At which strain along [001] under uniaxial stress does Si4Ge5Sn (Cm) have a volume per atom of 22.24 Å³, within 0.03 Å³? The calculations below, done with PBEsol in VASP 6.6.1, answer this. Runs are possible only at -3, -2, -1 and 0 %.

At 0 %, the first run gives 22.49 Å³. The value so far is too high. Since stretching a crystal usually gives it more volume, the next run was -1 %, which gave 22.33 Å³. The linear estimate from the last two runs is about -1.6 %. The closest setting available is -2 %, giving 22.19 Å³. No setting reaches the target of 22.24 Å³ within the tolerance. The target lies between the results for -2 % and -1 %, which are neighbouring settings, but neither result is close enough. The closest is -2 %, at 22.19 Å³. A straight line between the two results reaches 22.24 Å³ at about -1.6 %.